This section searches for the share of Sr replaced by Pb that brings the density of SrLiN (P4_2/mmc) to 4.44 g/cm³, within 0.20 g/cm³. All runs use vdW-DF-C09 in SIESTA. The calculations are possible at 0, 25, 50, 75 and 100 % and at no other setting.

We start at 50 % and obtain 5.29 g/cm³. The value lies above the target. Since a single run does not tell us the direction, we try 0 % next and obtain 3.36 g/cm³. A linear estimate from the last two points puts the target at about 28 %. The closest setting available is 25 %, and it yields 4.31 g/cm³. Since the value is within the tolerance, the search ends.